For Au5Sb (R32), we seek the biaxial strain in the (0001) plane at which the in-plane stress equals -1.332 GPa within 0.200 GPa, using PBEsol calculations in GPAW. For reference, the available settings are -1.6, -0.8, +0.8 and +1.6 %, and no others.

At -0.8 %, the first calculation yields -0.763 GPa.

The current value is too high. From physics, more stretching needs more tensile stress, so the search steps to -1.6 %. This gives -1.669 GPa.

No setting meets the target of -1.332 GPa. The neighbouring settings -1.6 % and -0.8 % give results on either side of it, and both fall outside the tolerance. Of these, -1.6 % comes closest at -1.669 GPa. Interpolating linearly, the target would be reached at about -1.30 %.